**Locating a desired effective electron mass among crystals of space group R3**

Among 13 crystals of space group R3, one with an effective electron mass of 0.22 mₑ, within 0.05 mₑ, was sought by calculating candidates in sequence with VASP and r2SCAN. For each candidate, the minimum direct gap was already available from earlier calculations. These values are as follows.

| candidate | minimum direct gap (eV) |
|---|---|
| Ti2ZnGeO6 | 2.02 |
| Li7SbO6 | 4.69 |
| LuScAlInO6 | 4.31 |
| LaLuScAlO6 | 4.42 |
| In5BN6 | 0.47 |
| MgZnSn2O6 | 2.60 |
| K6NbVSe8 | 1.58 |
| ScIn5N6 | 0.92 |
| BaSrScBiO6 | 2.45 |
| Li2HfTeO6 | 4.33 |
| Li2WSnO6 | 3.50 |
| LuAlGa2Se6 | 0.82 |
| Ag3SI | 1.40 |

Earlier results show a tendency among crystals of space group R3: a larger minimum direct gap mostly goes with a larger effective electron mass. This served as a guide for the choice.

1. A first calculation for K6NbVSe8 gave 1.41 mₑ.
2. To bring the value down, I chose In5BN6, whose minimum direct gap is smaller at 0.47 eV. Its result was 0.06 mₑ.
3. I estimated the required minimum direct gap at about 0.60 eV with a straight line through the last two points. LuAlGa2Se6, at 0.82 eV, was the closest match left and gave 0.12 mₑ.
4. From the last two results, a linear estimate pointed to a minimum direct gap of about 1.40 eV. Among the remaining candidates, Ag3SI was closest, with 1.40 eV, and its result was 0.19 mₑ.

That places the crystal within the tolerance, and the search among the candidates ended there.